To find a formation energy of -1.942 eV/atom within 0.080 eV/atom among 11 crystals that contain tungsten, candidates are calculated one at a time with PBE in GPAW. The mean nearest-neighbour distance of each candidate, known from earlier calculations, is listed below.

```
candidate  structure  mean nearest-neighbour distance (Å)
W2MoSi6         C222                                2.574
TaW2Si6         C222                                2.563
W3Si5Ge           Cm                                2.618
W3Mo            P2/m                                2.747
HfW2Mo3C6       P3m1                                2.199
WSe3         P-42_1m                                2.309
Nb2WCN2         P3m1                                2.203
WP2           Cmc2_1                                2.282
WSiO4           Pnc2                                1.816
TiTaW2          Pmmm                                2.773
WO3          P-42_1m                                1.794
```

Previous results for crystals that contain tungsten link a larger mean nearest-neighbour distance mostly to a higher formation energy, and the choice is based on this.

The first candidate, TiTaW2, gives -0.010 eV/atom.

A smaller mean nearest-neighbour distance should lower the result, so WSiO4 (1.816 Å) is calculated next, giving -1.956 eV/atom.

This result is within tolerance of the target, so this is the crystal sought.